To find the strain along [001] under uniaxial stress that gives GeSn2N4 (P2_1/m) a volume per atom of 15.050 Å³ (within 0.009 Å³), I ran VASP 6.6.1 with PBEsol at several settings. Keep in mind that the settings are limited to -2, -1, 0, +1 and +2 %.

The starting point was 0 %, which gave 15.148 Å³. The value is too high. From physics, stretching a crystal usually gives it more volume. So the next run uses −1 %. The result is 15.099 Å³. Drawing a straight line through the last two points gives about −2.0 %. The closest I could run was −2 %, which gave 15.049 Å³. This lies within the tolerance of the target. The search took three runs.